It is to be determined at which pressure the volume per atom of CoCuAu (P3m1) reaches 13.752 Å³, within 0.040 Å³. This is answered by calculations with PBE in Quantum ESPRESSO. Calculations can be performed only at 0, 2.5, 5, 7.5 and 10 GPa.

The initial setting is 7.5 GPa, for which the calculation gives 13.391 Å³. Because pressure lowers the volume per atom and the current value is too low, 2.5 GPa is chosen for the next run. It yields 13.775 Å³.

The search therefore ends, the target of 13.752 Å³ having been reached within the tolerance after two runs. The setting at which exactly 13.752 Å³ would be reached is estimated at about 2.80 GPa by interpolating between the runs.